**Searching among crystals of space group P3m1 that contain selenium for a given bulk modulus**

One at a time, 14 crystals of space group P3m1 that contain selenium are calculated with PBEsol in VASP 6.6.1 until one has a bulk modulus of 46 GPa, within 1 GPa. Earlier calculations give the volume per atom of each candidate:

```
candidate,volume per atom (Å³)
BeCd5Te4Se2,30.1
BeCd2SeS2,22.1
MgSnPbSe3,25.2
MgCd2SeS2,25.2
MgHg2SeS2,25.6
MgZn2TeSe2,25.6
BeCd2Se3,24.3
LiInSe2,25.7
ZnCd3TeSe3,28.2
Mg6TeSe3S2,26.0
Be3CdSeS3,17.2
ZnCdHgSe3,26.5
MgZn2SeS2,21.4
Zn2HgTeSe2,26.3
```

In earlier results for crystals of space group P3m1 that contain selenium, volume per atom and bulk modulus mostly move in opposite directions, a larger volume per atom coming with lower values of bulk modulus. The next candidate is chosen accordingly.

1. The first candidate is ZnCd3TeSe3, with a bulk modulus of 52 GPa.
2. The value is too high, so BeCd5Te4Se2 is tried next for its larger volume per atom of 30.1 Å³. It gives 46 GPa.

Being close enough to 46 GPa, this crystal ends the search.